The question here is at which biaxial strain in the (100) plane the mean nearest-neighbour distance of NiPbCl4 (C2/m) reaches 2.494 Å, within 0.001 Å, and we answer it with rev-vdW-DF2 calculations in VASP 6.6.1. We're limited here, because the only settings available for a run are -4.5, -3, -1.5 and 0 %.

We start at 0 %, which gives 2.501 Å. What we have so far is too high. Physics helps here: stretching a crystal usually moves its atoms apart. Following that, the next setting is -1.5 %, and it gives 2.494 Å. That is close enough, and with two runs made the search is finished.